The target is a volume per atom of 18.909 Å³ for Mo6SnS8 (R-3), within 0.006 Å³, and the setting to find is the strain along [0001] under uniaxial stress. The runs used PET-MAD-S 1.6 in UPET 0.3.1. Runs are possible only at -1.6, -0.8, 0, +0.8 and +1.6 %.

At -1.6 %, the first run gives 18.882 Å³. The value so far is too low. Since stretching a crystal usually gives it more volume, the next run was 0 %, which gave 18.931 Å³.

From a straight line through the last two points, the target falls at about -0.72 %. At -0.8 %, the nearest setting, the result is 18.906 Å³. That meets the target: at -0.8 % the value is 18.906 Å³, after three runs.